Selecting from crystals of space group I4mm that contain silicon by elastic constant C13

Sought: a crystal among 12 crystals of space group I4mm that contain silicon with an elastic constant C13 of 67.2 GPa, to within 2.0 GPa. Calculations use PET-OMat-S in UPET, one candidate after another.

The following values of volume per atom for the candidates come from earlier calculations.

```
candidate   volume per atom (Å³)
CoW2Si3Ge3                 14.07
InPdSi                     18.29
CoPdRuSi6                  14.71
NiRuSi3                    12.72
TaNbWSi6                   14.41
Ni6SiS2                    12.17
CeNi2SiGe                  16.07
Nb2VSi5Ge                  14.54
CoPtRuSi6                  14.75
CoNiRuSi6                  13.79
NbCrWSi6                   13.51
HfW2Si3Ge3                 15.31
```

Within crystals of space group I4mm that contain silicon, volume per atom and elastic constant C13 mostly move in opposite directions in earlier results, with a larger volume per atom giving a lower elastic constant C13. This guides which candidate comes next. Ni6SiS2 comes first. Its elastic constant C13 is 113.2 GPa. The result is too high. Next is HfW2Si3Ge3, whose volume per atom is larger at 15.31 Å³, and it gives 83.7 GPa. Since the value is too high, CeNi2SiGe follows, with its larger volume per atom of 16.07 Å³. The result is 91.3 GPa. With CeNi2SiGe, the result moves away from the target despite its volume per atom. The rule of thumb is only a guide, and the search continues. Since the value is too high, InPdSi follows, with its larger volume per atom of 18.29 Å³. The result is 68.3 GPa. It is therefore the crystal that was sought, and no further candidates need checking.